Among 12 crystals that contain magnesium, we seek one with a formation energy of -0.5686 eV/atom within 0.0700 eV/atom. The formation energy is calculated for one candidate at a time with PBE in VASP. The following table gives the volume per atom of the candidates, taken from previous calculations.

| candidate | volume per atom (Å³) |
|---|---|
| MgZn3Cd2O6 (C222) | 13.8 |
| Mg2ZnGeO4 (Amm2) | 13.9 |
| MgSiN2 (P3m1) | 11.1 |
| MgZn2Te2Se (P3m1) | 28.9 |
| Mg2Mn6Pt4Si (Fd-3m) | 17.7 |
| MgHgTeSe (Pmm2) | 32.1 |
| TbMg4Ni (P-62m) | 21.3 |
| MgHg (R-3m) | 22.8 |
| MgZnGa4O8 (F-43m) | 10.8 |
| MgZn2SnO4 (P3m1) | 13.9 |
| Mg2CdBiCl3 (P4/mmm) | 26.3 |
| MgZn2O3 (Cm) | 12.3 |

Earlier results for crystals that contain magnesium show that those with a larger volume per atom mostly also have a higher formation energy. This tendency guides the choice of candidates. We begin with MgZn2O3, for which the formation energy comes out as -1.8371 eV/atom. With the result too low, Mg2CdBiCl3 is selected for its larger volume per atom (26.3 Å³). Its calculated value is -0.9301 eV/atom. The linear estimate based on the preceding two results gives a volume per atom of roughly 31.9 Å³. We therefore calculate MgHgTeSe (32.1 Å³), the closest remaining candidate, and obtain -0.5978 eV/atom. Its result meets the target of -0.5686 eV/atom, so this is the crystal that was looked for.